Worked exercise: from a list of 13 crystals that contain strontium, identify one with a bulk modulus of 133.14 GPa, give or take 5.00 GPa. The calculations use PBEsol in the unnamed plane-wave code and are done one by one.

Earlier calculations have provided the volume per atom for every candidate. These are collected in the following table.

| candidate | volume per atom (Å³) |
|---|---|
| SrCa2F6 (P-3m1) | 14.2 |
| SrGeF6 (Fm-3m) | 18.5 |
| SrTaNO2 (C2/m) | 13.0 |
| SrCa2As2 (P-3m1) | 29.6 |
| Sr3P2O8 (R-3m) | 12.6 |
| Sr2ZrHfO6 (P4/mmm) | 14.0 |
| SrCaSn2O6 (Fm-3m) | 13.2 |
| Sr2Ca2As2O (Imm2) | 24.5 |
| SrMnSO6 (P312) | 11.6 |
| SrCaHfTiO6 (Pmm2) | 12.9 |
| SrAl2Ga2 (P-3m1) | 23.5 |
| SrReTeO6 (P312) | 14.7 |
| Sr3TaAl3Si2O14 (P321) | 12.7 |

Previous results for crystals that contain strontium suggest that a larger volume per atom generally accompanies a lower bulk modulus. The choice of candidate is guided by this.

1. The search opens with SrCa2F6, which gives 80.92 GPa.
2. Since the value is too low, we choose Sr3P2O8, with a smaller volume per atom of 12.6 Å³, and obtain 94.51 GPa.
3. The result is below the target. The next candidate should have a smaller volume per atom, and SrMnSO6, at 11.6 Å³, gives 128.93 GPa.

The search is complete: SrMnSO6 gives 128.93 GPa, found after three runs.